The aim is to identify, among 12 crystals that contain molybdenum, a crystal whose volume per atom is 17.41 Å³ within 0.10 Å³. Candidates are calculated sequentially with GFN1-xTB, using tblite. Known values of the mean atomic mass are available for all candidates and are given in the following table.

\begin{tabular}{lr}
\hline
candidate & mean atomic mass (u) \\
\hline
LiMo3S6 (P-3m1) & 48.7 \\
ZrNbMo4S12 (Cm) & 52.9 \\
WMoS4 (C2/m) & 68.0 \\
TaMo3S8 (Imm2) & 60.4 \\
NbMoS4 (P-6m2) & 52.8 \\
W2MoSe2S4 (P3m1) & 83.3 \\
W2Mo2TeSe7 (Pm) & 103.3 \\
NbWMo2S8 (Imm2) & 60.4 \\
TlMo6S8 (R-3) & 69.1 \\
W2Mo2Se7S (Pm) & 95.4 \\
InMo6Se8 (R-3) & 88.2 \\
TaMo3S8 (P-6m2) & 60.4 \\
\hline
\end{tabular}

Within crystals that contain molybdenum, earlier results associate a higher mean atomic mass mostly with a larger volume per atom, which guides the choice. The search begins with NbMoS4, which gives 17.04 Å³. With the value too low, the next choice is TaMo3S8 (Imm2), whose mean atomic mass of 60.4 u is higher. The calculation gives 17.41 Å³. This lies within the tolerance, which identifies this crystal as the one sought.